Selection of crystals of space group Pm by longitudinal speed of sound

Which of 14 crystals of space group Pm has a longitudinal speed of sound of 3.0 km/s, within 0.1 km/s? The longitudinal speed of sound is calculated for one candidate at a time with SevenNet-l3i5 in SevenNet. For each candidate the mean atomic mass is known beforehand:

```
candidate	mean atomic mass (u)
ZnCd5Se5S	87.9
Al5GaSb5As	74.0
Mn3FeCo4P4	48.4
Mg3CdHg2Te6	112.7
Nb2WCN2	68.3
HfSi3Ge2C2	54.0
HfNbCo4Mo2Si4	67.6
Cu9Ag3Sn4	85.6
La8SeS7O4	73.9
CrFeCoMo3B4	49.8
AlIn3N4	53.4
MnAl5Co2NiPt	56.1
BaNa4SrCd2Sb4	85.7
Mg3PbTe2Se2	86.7
```

The choice is guided by earlier results for crystals of space group Pm, in which the longitudinal speed of sound is mostly lower where the mean atomic mass is higher. The first calculation, of MnAl5Co2NiPt, yields 5.8 km/s. The value is too high. ZnCd5Se5S is calculated next, because its mean atomic mass of 87.9 u is higher. The result is 3.6 km/s. Too high, so the search turns to a higher mean atomic mass, choosing Mg3CdHg2Te6 (112.7 u), which gives 3.0 km/s. This crystal meets the criterion, and the search concludes after three runs.